### Finding a crystal of chosen longitudinal speed of sound among crystals of space group P1

One candidate at a time, the longitudinal speed of sound of 13 crystals of space group P1 is calculated with MACE-MPA-0 in MACE 0.3.16 until one comes to 7.58 km/s within 0.20 km/s.

The volume per atom of each candidate, from earlier calculations, is listed below.

| candidate | volume per atom (Å³) |
|---|---|
| Si2As3PO14 | 10.901 |
| CoCuAgRh | 13.978 |
| NaLiLa2Hf4O12 | 13.273 |
| Zr3Hf3O2 | 17.754 |
| V2WMoO8 | 10.780 |
| TiSi2GeN4O2 | 13.492 |
| TaNb5O15 | 13.529 |
| Zn3CdSi2Ge2O12 | 9.422 |
| TiGe3N4O2 | 14.712 |
| Rb3KSn2I12 | 45.978 |
| SiGe3Sn4N8 | 16.516 |
| CdCu2GeTe4 | 30.089 |
| Mg4SiGe3N8 | 12.562 |

Among crystals of space group P1, a larger volume per atom has mostly gone with a lower longitudinal speed of sound in earlier results. The choice follows this. Candidate one is TiSi2GeN4O2: 6.74 km/s. That is too low. The next candidate has a smaller volume per atom: Zn3CdSi2Ge2O12 (9.422 Å³), which gives 7.54 km/s. The result is close enough to the target, and the search among crystals stops here.